So, for OsB2 (Pmmn): which pressure brings its lattice parameter c to 4.069 Å, to within 0.002 Å? We'll work it out with r2SCAN, using VASP 6.6.1. The runs are limited to 0, 4, 8 and 12 GPa, with nothing in between.

At 8 GPa, the result is 4.056 Å.

The value so far is too low, and we know that pressure usually shortens the lattice parameters. That points us to 4 GPa, which gives 4.068 Å. That lands inside the tolerance around the target of 4.069 Å, so we stop.